Share of In replaced by Ga as a route to a target lattice parameter a in InSb (zinc blende)

For InSb (zinc blende), we seek the share of In replaced by Ga at which the lattice parameter a comes to 6.315 Å within 0.020 Å, using PBEsol calculations in VASP. Calculations are available only at 0, 25, 50, 75 and 100 %, so the answer must be chosen from these settings.

At 100 %, the starting point, the result is 6.114 Å. The opening run, at the outermost setting, returned a value that is too low. The remaining candidates all lie on one side of it, so 50 % follows, with a result of 6.321 Å. With this result inside the tolerance, the search stops.